Target band gap of GeSnO4 (Cmmm) and the strain along [100] under uniaxial stress that yields it

For GeSnO4 (Cmmm), we vary the strain along [100] under uniaxial stress until the band gap matches 0.68 eV within 0.01 eV. All runs use PBE in GPAW. The available settings are limited to -0.8, 0, +0.8 and +1.6 %.

At 0 %, the first calculation yields 0.63 eV. Since one run alone does not reveal the direction and the value is too low, we try -0.8 % next and obtain 0.68 eV. The result meets the target of 0.68 eV within the tolerance, so the search stops after two runs.